## Finding the biaxial strain in the (010) plane at which GaCu4Ag2Sn (Amm2) reaches a chosen mean nearest-neighbour distance

Using MACE and MACE-MPA-0, we look for the biaxial strain in the (010) plane at which the calculated mean nearest-neighbour distance of GaCu4Ag2Sn (Amm2) equals 2.633 Å, allowing a deviation of 0.001 Å. Only -2, -1, 0, +1 and +2 % are available as settings for the runs, and any answer must be chosen from among them.

Our first run is at 0 %, and it comes out at 2.629 Å. Our current result is too low, and we know that stretching a crystal usually moves its atoms apart. This tells us which side of the range to search, and the next run, with +2 %, gives 2.642 Å. The linear estimate based on the last two runs is about +0.6 %. Since +1 % is the nearest setting we have, we run there and find 2.633 Å. Since the value now falls within the tolerance, no further runs are needed, and the search finishes after three runs.